The mean nearest-neighbour distance of YB2 (P6/mmm) as the thickness of a film with (11-20) faces is varied

At which thickness of a film with (11-20) faces does the mean nearest-neighbour distance of YB2 (P6/mmm) come to 2.065 Å, within 0.002 Å? We answered this with PET-MAD-S 1.6 calculations in UPET. Only 6.5, 8.2, 9.8 and 11.5 Å are available as settings for the runs.

The first run, at 11.5 Å, gives 2.087 Å. The first run, at one end of the range of settings, gave a value above the target. All remaining settings lay on one side of it. We therefore ran 9.8 Å next, which gave 2.066 Å. This meets the target within the tolerance. The search required two runs.